This search covers 8 crystals of space group C222. It seeks a Young's modulus of 40.02 GPa (tolerance 6.00 GPa) and calculates it with rigid-ion Morse in LAMMPS 22 Jul 2025 for one candidate at a time. Known volume per atom of the candidates, from earlier calculations, is listed below.

| candidate | volume per atom (Å³) |
|---|---|
| Zr2TiSnO8 | 13.33 |
| Ti3SnO8 | 11.86 |
| Zr2GeO6 | 23.80 |
| Ti2GeO6 | 18.47 |
| ZrGe2SnO8 | 12.00 |
| Ti2SnO6 | 20.71 |
| ZrTi3O8 | 12.15 |
| Zr3TiO8 | 13.55 |

The choice is guided by earlier results for crystals of space group C222: where the volume per atom is larger, the Young's modulus is mostly lower.

The search starts with ZrGe2SnO8, which gives 215.99 GPa.

The result exceeds the target, so the search moves to a larger volume per atom: Ti2SnO6 (20.71 Å³) yields 36.86 GPa.

This crystal is the one looked for, found after two runs.